### Identification of a crystal with a given elastic constant C44 among crystals with the Heusler structure

The aim is to identify, among 15 crystals with the Heusler structure, a crystal with an elastic constant C44 within 4.00 GPa of 116.33 GPa. The elastic constant C44 is obtained with PET-MAD-S 1.6 in UPET for a single candidate at a time.

The table below gives, for each candidate, the mean nearest-neighbour distance obtained in earlier calculations.

| candidate | mean nearest-neighbour distance (Å) |
|---|---|
| LiAg2Sn | 2.86 |
| CuAg2Sn | 2.83 |
| LiIn2Pt | 2.83 |
| LaCdHg2 | 3.18 |
| PtWGe2 | 2.69 |
| CuPt2Pb | 2.78 |
| TiTaRu2 | 2.71 |
| Mg2AgSb | 3.01 |
| Hf2ZnPd | 2.85 |
| Li2AlIn | 2.82 |
| NbAlRu2 | 2.67 |
| Ca2AuP | 3.08 |
| Al2RhRu | 2.58 |
| LaTlHg2 | 3.24 |
| LiCdAg2 | 2.83 |

The selection is guided by a trend found earlier for crystals with the Heusler structure: those with a larger mean nearest-neighbour distance tend to have a lower elastic constant C44.

1. The first candidate is TiTaRu2, for which the elastic constant C44 comes out as 89.88 GPa.
2. A smaller mean nearest-neighbour distance is called for, as the last value was too low. For Al2RhRu, with a mean nearest-neighbour distance of 2.58 Å, the calculation gives 117.42 GPa.

This crystal is the one sought, and the search concludes after two runs.